The aim is to find the biaxial strain in the (001) plane at which GaIn3AsP3 (Pmm2) has a minimum direct gap of 0.355 eV, within 0.004 eV. Method: PBEsol in Quantum ESPRESSO 7.5. The search is limited to -2.4, -1.2, 0, +1.2 and +2.4 %, as runs at other settings are not possible.

A run at 0 % yields 0.371 eV.

That is too high, and one run does not show which way to go. A second run at +1.2 % gives 0.356 eV.

This is within the tolerance of the target, so the search ends.